Finding the pressure that sets the volume per atom of Co (hcp)

Which pressure brings the volume per atom of Co (hcp) to 9.90 Å³? We accept results within 0.04 Å³. Each run is done with UPET at the PET-OMat-S level. Runs are only possible at 0, 2.5, 5, 7.5 and 10 GPa.

Run 1 is at 0 GPa and gives 10.79 Å³. The search stands at a value that is too high. It is known that pressure lowers the volume per atom. Following that, the next setting is 5 GPa. It gives 9.92 Å³. The result falls within the tolerance. The search is done, with two runs in total.